The aim is to find the biaxial strain in the (001) plane at which the volume per atom of Mg3CdSe2S2 (Cmm2) equals 24.882 Å³, within a tolerance of 0.010 Å³. The calculations use PET-OMAD-S in UPET. The set of settings at which calculations were possible is limited to -0.75, 0, +0.75 and +1.5 %.

The search begins at -0.75 %, where the value obtained is 24.688 Å³. The search has so far produced a value that is too low. As stretching a crystal usually gives it more volume, the next run is made at 0 %, which returns 24.788 Å³. A straight line through the preceding two runs meets the target at approximately +0.70 %. Since +0.75 % is the nearest setting available, the calculation is made there, giving 24.879 Å³. The result is therefore within the tolerance, and the search concludes.